The question is which of 9 crystals of space group P4/mmm has a bulk modulus of 235 GPa, within 7 GPa. The bulk modulus is calculated for one candidate at a time with LDA in VASP 6.6.1. The following table lists the candidates together with their volume per atom, taken from earlier calculations.

| candidate | volume per atom (Å³) |
|---|---|
| LaSc | 27.4 |
| Li5GaTeN2 | 14.8 |
| Mg2ZrSnO6 | 12.8 |
| Ba2ScTaO6 | 13.6 |
| Fe3Co2Ni | 10.6 |
| La2ScAlO6 | 11.6 |
| LiInO | 12.7 |
| Al2CoIr | 12.1 |
| SeS | 18.9 |

For crystals of space group P4/mmm, previous calculations indicate that the bulk modulus is mostly lower where the volume per atom is larger. The candidates are selected on this basis.

The first calculation, for Li5GaTeN2, yields a bulk modulus of 45 GPa. The value lies below the target. Choosing a smaller volume per atom, the next candidate is Fe3Co2Ni at 10.6 Å³, giving 241 GPa. With this result the search among the crystals is complete, after two runs.